Finding a crystal with a set volume per atom among crystals of space group I-42m

Among 13 crystals of space group I-42m, we look for one with a volume per atom of 21.318 Å³, to within 0.800 Å³. Calculations use PET-MAD-S 1.6 in UPET, one candidate per run. The table below gives the known mean atomic mass of every candidate.

| candidate | mean atomic mass (u) |
|---|---|
| HfSn3O8 | 55.22 |
| Cd4Te3Se | 113.93 |
| BeAg2SnSe4 | 82.42 |
| BeAg2PbS4 | 70.02 |
| In2Ag7Au5Sn2 | 137.94 |
| NaLaTi2O6 | 35.36 |
| GaCd2CuS4 | 60.79 |
| Zn4Te3Se | 90.41 |
| CdCu2GeS4 | 55.05 |
| AlGaIn2Sb4 | 101.67 |
| ZnCu2GeS4 | 49.17 |
| Na2SrPbS4 | 58.63 |
| Be2AlCuS4 | 29.60 |

The choice is guided by earlier results for crystals of space group I-42m, where a higher mean atomic mass mostly went along with a larger volume per atom. For ZnCu2GeS4, the first crystal calculated, the volume per atom is 18.561 Å³. That's too low, so next is a crystal with a higher mean atomic mass: GaCd2CuS4, at 60.79 u. It gives 21.820 Å³. This is the crystal we were looking for, so the search ends here.